Our question: which of 15 crystals that contain tantalum has a formation energy of -0.96 eV/atom, within 0.09 eV/atom? We calculate the formation energy for one candidate at a time, with PBE in CP2K 2026.2.

Each candidate's mean nearest-neighbour distance is known from earlier calculations. The table lists them.

| candidate | mean nearest-neighbour distance (Å) |
|---|---|
| TaSiGe (P3_212) | 2.6340 |
| YTaO4 (C2/m) | 1.9715 |
| TaAlS4 (Cmmm) | 2.3744 |
| Ta3Se4 (C2/m) | 2.6124 |
| TiTaSi2 (R-3m) | 2.5459 |
| TaNb3Sb2As2 (Pmm2) | 2.7036 |
| Ta2VMoC4 (C2/m) | 2.1612 |
| K2TaNbO6 (P4/mmm) | 2.1725 |
| TiTa2Ru3 (P4/mmm) | 2.7064 |
| Ba2TaSbO6 (P4/mmm) | 2.2486 |
| ZrTaSiC (R3m) | 2.3533 |
| TaW2SiGe5 (Cm) | 2.6994 |
| TiTaSi3Ge (C2) | 2.5780 |
| Hf2TaNiSi4 (Pm) | 2.4699 |
| K2TaNbO6 (Pm) | 2.0906 |

Among crystals that contain tantalum, a larger mean nearest-neighbour distance mostly goes with a higher formation energy. This guides our choice. We begin with TiTaSi3Ge. Its calculated formation energy is -0.42 eV/atom. Too high, so the next pick has a smaller mean nearest-neighbour distance. That is Hf2TaNiSi4, at 2.4699 Å, and it comes out at -0.51 eV/atom. Since the value exceeds the target, the next candidate should have a smaller mean nearest-neighbour distance. This is TaAlS4, at 2.3744 Å, which yields -0.94 eV/atom. That is our crystal. In total we made three runs.